The question is which of 9 crystals that contain indium has a volume per atom of 17.36 Å³, within 0.60 Å³. The volume per atom is calculated with PBE in VASP, one candidate at a time. Below is the mean atomic mass of each candidate, which is known in advance.

```
candidate             mean atomic mass (u)
YAl2In2N5 (Cm)                       44.25
In6SbAs4P (Pm)                       95.11
Er4V4In7 (I4/mmm)                   111.77
BaSrIn2O5 (Cm)                       59.40
Y3Sc2Al6InN12 (P31m)                 33.39
In2BAs3 (P3m1)                       77.54
Sr3In (Fm-3m)                        94.42
InAgO2 (R3m)                         63.67
AlIn5As4P2 (Cm)                      80.23
```

Among crystals that contain indium, a higher mean atomic mass mostly goes with a larger volume per atom, at least in earlier results. That is a useful guide here. I began with In2BAs3 and got a volume per atom of 24.30 Å³. To bring the value down, BaSrIn2O5 is next, as its mean atomic mass is lower (59.40 u). The result is 16.99 Å³. This crystal matches 17.36 Å³ within tolerance, which ends the search.